Calculations with r2SCAN in the unnamed code determine the biaxial strain in the plane normal to [001] at which the pressure of Si (diamond) comes to 1.89 GPa, within 0.09 GPa. The available settings are limited to -2.33, -1.74, -1.51, -1.11 and −1.04 %.

Starting at −1.74 % gives a value of 2.25 GPa. So far the value was too high. The next setting, −1.11 %, lies on the side indicated by the fact that stretching a crystal lowers the pressure in it. Its result was 1.41 GPa.

A linear estimate points to roughly −1.470 %, so the next run is at the nearest setting, −1.51 %. It gives 1.94 GPa. The target of 1.89 GPa is met within the tolerance, and the search is complete.